### The density of CaSn3 (Cu3Au type) as a function of strain along [110] under uniaxial stress: search for the target value

At which strain along [110] under uniaxial stress does the density of CaSn3 (Cu3Au type) come to 5.888 g/cm³, within 0.005 g/cm³? This is answered by PBE calculations carried out in CP2K. Runs are restricted to -2, -1, 0, +1 and +2 %, and no other settings can be used.

The first run, at -2 %, gives 5.986 g/cm³. It is known that stretching a crystal usually lowers its density. With the current value too high, 0 % was therefore chosen next, and 5.929 g/cm³ was obtained. A straight line through the last two runs reaches the target at about +1.4 %. The nearest available setting is +1 %, which gives 5.902 g/cm³. Continuing in the same direction, a run at +2 % gives 5.876 g/cm³. The search ends without a match. The results for +1 % and +2 %, which are adjacent settings, bracket 5.888 g/cm³, yet both fall outside the tolerance. +2 % comes closest, at 5.876 g/cm³. Linear interpolation places the target at roughly +1.5 %.

The runs are summarised in the following table, in order of execution.

```
strain (%)	density (g/cm³)
-2	5.986
0	5.929
1	5.902
2	5.876
```